Target: a mean nearest-neighbour distance of 2.58 Å for Co2Ni2PdPt3 (Pmm2), within 0.01 Å. Parameter: biaxial strain in the (100) plane. Method: MACE-MPA-0 in MACE. Settings other than -3, -2, -1 and 0 % cannot be run.

A first calculation at 0 % yields 2.62 Å. The current result is too high. Since stretching a crystal usually moves its atoms apart, the next run uses -1 %, on the side this indicates. It gives 2.60 Å. A linear estimate from the last two points puts the target near -2.0 %. The run at -2 %, the closest available setting, gives 2.58 Å. This meets the target of 2.58 Å within the tolerance, and the search stops here.

For reference, the runs are tabulated below in the order in which they were carried out.

```
strain (%)  mean nearest-neighbour distance (Å)
0                                          2.62
-1                                         2.60
-2                                         2.58
```